Setting the mean nearest-neighbour distance of ZnTe (P6_422) by varying the strain along [0001] under uniaxial stress

Sought: the strain along [0001] under uniaxial stress that brings the mean nearest-neighbour distance of ZnTe (P6_422) to 2.6475 Å, within 0.0005 Å. Each run uses LDA in CP2K 2026.2. Only the settings 0, +0.75, +1.5 and +2.25 % are available for calculation, and no values in between can be run.

A first run at +1.5 % yields 2.6536 Å. It is known that stretching a crystal usually moves its atoms apart. Because the current value is too high, the next run used 0 % and obtained 2.6475 Å. That result is within the tolerance, and the search stops after two runs.